Matching a desired minimum direct gap within a set of crystals that contain indium

Which of 12 crystals that contain indium reaches a minimum direct gap of 0.751 eV, within 0.090 eV? To answer this, I computed the minimum direct gap of one candidate at a time with PBEsol in the unnamed plane-wave code.

Table 1 lists the mean nearest-neighbour distance of each candidate, taken from earlier calculations.

| candidate | structure | mean nearest-neighbour distance (Å) |
|---|---|---|
| InBiF4 | Cmmm | 2.33 |
| Al2In2SbAs3 | Pm | 2.54 |
| In7AsP6 | Cm | 2.55 |
| ScInC3N6 | R3c | 1.40 |
| CaInAsO | P6_3mc | 2.29 |
| BaInIO2 | Cmcm | 2.43 |
| AlInAsP | Pmm2 | 2.45 |
| AlInC3N6 | R3c | 1.38 |
| AlGaInN3 | P6_3mc | 1.94 |
| AlInO3 | R-3c | 1.94 |
| InGaZnO4 | Imma | 2.02 |
| AlGaIn2As4 | P-4m2 | 2.51 |

For crystals that contain indium, previous results indicate that the minimum direct gap is mostly smaller when the mean nearest-neighbour distance is larger. This guided my selection.

My first calculation was for AlGaInN3, giving 0.914 eV. This is too high, so I turned to a crystal with a larger mean nearest-neighbour distance: CaInAsO, whose mean nearest-neighbour distance is 2.29 Å. It gave 0.756 eV. With this result inside the tolerance, I identified this crystal as the one sought.